Among 10 crystals that contain arsenic, one with a minimum direct gap of 2.19 eV is sought, within 0.05 eV. The candidates are calculated one by one with MGGAC in VASP. The crystal structures were relaxed with r2SCAN before these calculations. Below is the mean atomic mass of each candidate, known before the search.

| candidate | structure | mean atomic mass (u) |
|---|---|---|
| Al5InAs6 | P3m1 | 58.27 |
| Ga5As4P | Imm2 | 67.93 |
| ZnSnAs2 | P-4m2 | 83.48 |
| Al5As4P | Imm2 | 46.56 |
| Al3AsP2 | Imm2 | 36.30 |
| ZnAlAsS | R3m | 49.84 |
| Ga3AsP2 | Imm2 | 57.67 |
| AlGa2As3 | I-4m2 | 65.20 |
| In5As4P | Imm2 | 90.48 |
| In3AsP2 | Imm2 | 80.22 |

Among crystals that contain arsenic, a higher mean atomic mass usually goes with a smaller minimum direct gap. The search uses this to pick the next candidate.

Candidate one is Al5InAs6. Its calculated minimum direct gap is 2.31 eV.

This is too high. So a crystal with a higher mean atomic mass is next: AlGa2As3, with 65.20 u. It gives 2.32 eV.

This goes against the rule of thumb. AlGa2As3 moved the result away from the target. Factors other than the mean atomic mass play a part. To bring the result down, Ga5As4P was tried, having a higher mean atomic mass of 67.93 u. It gives 2.19 eV.

The search ends with Ga5As4P, at 2.19 eV. It took three runs.